Our aim is a minimum optical phonon frequency of 166.47 cm⁻¹ for ZrN (NiAs type), within 0.80 cm⁻¹, by choosing the biaxial strain in the (0001) plane. We find the right setting through r2SCAN calculations done with VASP. Only the following settings can be computed: -1.6, -0.8, 0, +0.8 and +1.6 %.

A first run at 0 % gives a value of 174.83 cm⁻¹. The result exceeds the target, and we do not yet know which way to go. So we try +0.8 %, where the value is 170.78 cm⁻¹. By a linear estimate through the last two runs, the target lies near +1.65 %. The run at +1.6 %, the nearest available setting, gives 166.20 cm⁻¹. That lies close enough to the target of 166.47 cm⁻¹, and the search is complete after three runs.